### Screening crystals that contain barium for a given Debye temperature

I went looking among 13 crystals that contain barium for one with a Debye temperature of 166.62 K (tolerance 7.00 K), running UPET 0.3.1 with PET-MAD-S 1.6 on one candidate after another.

Here is the mean nearest-neighbour distance for each candidate, taken from earlier calculations:

| candidate | structure | mean nearest-neighbour distance (Å) |
|---|---|---|
| BaSr2Pt3Sb3 | R32 | 2.91 |
| BaSi2 | P4_332 | 2.76 |
| Ba2AuPtAs2 | P-6m2 | 2.85 |
| Ba2Li2AsP | Pmm2 | 2.84 |
| Ba2TaInO6 | P4/mmm | 2.18 |
| Ba2Ag2BiAs | P-3m1 | 3.03 |
| BaScGeF | P4/nmm | 2.71 |
| BaSrBi | Imm2 | 3.51 |
| Ba2ZnH6 | I4/mmm | 2.15 |
| BaGaGeF | P4/nmm | 2.64 |
| BaW2Se6 | C2/m | 2.54 |
| BaSrSn6 | Fm-3m | 3.48 |
| BaMgBr2F2 | Cm | 2.32 |

I chose with one rule in mind: for crystals that contain barium, earlier results show the mean nearest-neighbour distance and the Debye temperature mostly move in opposite directions, so a larger mean nearest-neighbour distance points to a lower Debye temperature.

The first candidate was Ba2Ag2BiAs. Its Debye temperature is 204.32 K.

That was too high. I tried BaSrSn6 next, with a mean nearest-neighbour distance of 3.48 Å, which is larger, and found 183.61 K.

Too high. Next I took BaSrBi, whose mean nearest-neighbour distance is larger (3.51 Å), and got 165.88 K.

That makes this the crystal I was after, matching 166.62 K closely enough.